TaNbAl6 (P4/mmm): biaxial strain in the (001) plane needed for a given strain normal to the plane

Target: a strain normal to the plane of 0.167 % (within 0.040 %) for TaNbAl6 (P4/mmm). The biaxial strain in the (001) plane is varied and each setting is calculated with PBEsol in VASP. Calculations are available only at -1, -0.5, +0.5 and +1 %.

The search begins at +0.5 % with a result of −0.185 %. So far the value is too low. It is known that a crystal that is stretched in a plane usually gets thinner across it. Accordingly −1 % is tried next and yields 0.376 %.

Drawing a straight line through the last two runs puts the target near −0.44 %. The closest available setting is −0.5 %, which gives 0.191 %. The result meets the target of 0.167 % within the tolerance. The search is complete.

The table below gives every run in the order it was made.

| strain (%) | normal strain (%) |
|---|---|
| 0.5 | −0.185 |
| −1 | 0.376 |
| −0.5 | 0.191 |